The biaxial strain in the (001) plane is sought at which Be2Cd3Se4S (I-4m2) has a band gap of 2.08 eV (tolerance 0.01 eV). Runs are done with HSE06 in VASP. Calculations are restricted to the settings -3, -1.5, 0, +1.5 and +3 %.

The first run, at 0 %, gives 2.00 eV.

Since the value is too low and one run does not show the trend, the next run is at +3 %. Result: 2.08 eV. This agrees with the target within tolerance, which ends the search.